### Selection of a crystal with a prescribed density of states near the Fermi level from crystals of space group P4/mmm

The question considered is which of 13 crystals of space group P4/mmm reaches a density of states near the Fermi level of 0.52 states/eV per atom, with a tolerance of 0.01 states/eV per atom. The density of states near the Fermi level is computed candidate by candidate, with PBE+D3(BJ) in GPAW 26.7.0. The table below lists, for each candidate, the volume per atom obtained in earlier calculations.

```
candidate  volume per atom (Å³)
ZnAg                      15.26
Li2PbPN                   14.91
SbSe3                     23.63
Al2AsN                    13.53
AuSe3                     21.53
Al3Cu                     14.45
Tl2BiSb                   29.33
Li2PbAsN                  15.69
CuCl2                     25.02
Li2PbSbN                  17.40
AgSe3                     21.47
LuGaIn2                   21.54
GaCuS2                    15.52
```

Among crystals of space group P4/mmm, a larger volume per atom has mostly gone with a higher density of states near the Fermi level in earlier results, and the search uses this as a guide. The search starts with Al2AsN, which gives 0.18 states/eV per atom. Too low, so the search moves to a larger volume per atom. CuCl2, with 25.02 Å³, gives 0.57 states/eV per atom. A linear estimate from the last two results places the target near a volume per atom of 23.55 Å³. The closest remaining candidate is SbSe3, at 23.63 Å³, which yields 0.56 states/eV per atom. The straight line through the two most recent results reaches the target at a volume per atom of about 18.07 Å³. Li2PbSbN, whose volume per atom of 17.40 Å³ is nearest, yields 0.58 states/eV per atom. Li2PbSbN moved the result away from the target, showing that the volume per atom is not all that matters. As the result exceeds the target, the next candidate should have a smaller volume per atom. Li2PbPN, with 14.91 Å³, yields 0.47 states/eV per atom. A straight line through the last two results puts the target at a volume per atom of about 16.04 Å³. Of the remaining candidates, Li2PbAsN comes nearest (15.69 Å³) and gives 0.51 states/eV per atom. As the result falls within the tolerance, this crystal is the one the search was for.